From a set of 14 films that contain niobium, a crystal with a density of states near the Fermi level of 0.27 states/eV per atom, within 0.02 states/eV per atom, is to be found by successive PBEsol calculations with VASP 6.6.1. Below, the candidates are given with the mean nearest-neighbour distance known from earlier calculations.

```
candidate        crystal structure                     film  mean nearest-neighbour distance (Å)
NbMoAs2(11-20)               P-6m2                    7.9 Å                               2.5128
NbW2Mo2(010)                  Fmmm                    6.7 Å                               2.6882
NbSiAs(100)                      –  10 Å, As at the surface                               2.5645
Nb2VCN2(110)                I4/mmm                    6.5 Å                               2.0586
HfNb2CN2(10-10)              P-3m1                    8.2 Å                               2.0844
Sc2HfNbGa4(110)                  –   8 Å, Hf at the surface                               2.8380
NbPdSi(001)                   Pnma                   11.1 Å                               2.5008
NbS2(100)                   rutile                   15.0 Å                               2.3741
NbSiC2(11-20)                  R3m                    4.8 Å                               1.8854
Ta2Nb7(111)                      –   8 Å, Ta at the surface                               2.6767
Ta3NbN4(100)                  Imm2                    4.4 Å                               2.0958
TaNbRu2(110)                P4/mmm                    8.5 Å                               2.6275
TiNbSi2(100)                     –   7 Å, Nb at the surface                               2.6118
Ta2NbN3(010)                  Imm2                    9.0 Å                               2.0304
```

The choice of candidates is guided by earlier results for films that contain niobium, in which those with a larger mean nearest-neighbour distance mostly show a higher density of states near the Fermi level.

For Ta2NbN3(010), chosen as the starting candidate, the density of states near the Fermi level is found to be 0.51 states/eV per atom. A smaller mean nearest-neighbour distance is sought next because the value is too high, and NbSiC2(11-20), with a mean nearest-neighbour distance of 1.8854 Å, gives 0.27 states/eV per atom. The target of 0.27 states/eV per atom is thus met by this crystal, and no further candidates were examined.